This section seeks the share of Ca replaced by Li for which Ca (fcc) attains a mean nearest-neighbour distance of 3.04 Å, allowing a deviation of 0.04 Å. The mean nearest-neighbour distance is calculated with PBE using Quantum ESPRESSO 7.5. Runs were possible at 0, 25, 50, 75 and 100 % only, and the discussion below is confined to these settings.

A first run is made at 25 %, yielding 3.76 Å. This value is above the target, and a single run does not reveal in which direction the setting should change. A second calculation is therefore made at 0 %, giving 3.91 Å. Because the direction of the last step was wrong, the following run is placed at 50 %, on the other side, and yields 3.44 Å. The straight line defined by the last two results crosses the target at roughly 93 %. The run at 100 %, the nearest setting, gives 3.06 Å. With 3.06 Å at 100 %, the target of 3.04 Å is met, and the search ends after four runs.

The runs described above are collected in the table below, in the order in which they were carried out.

```
share replaced (%)  mean nearest-neighbour distance (Å)
25                                                 3.76
0                                                  3.91
50                                                 3.44
100                                                3.06
```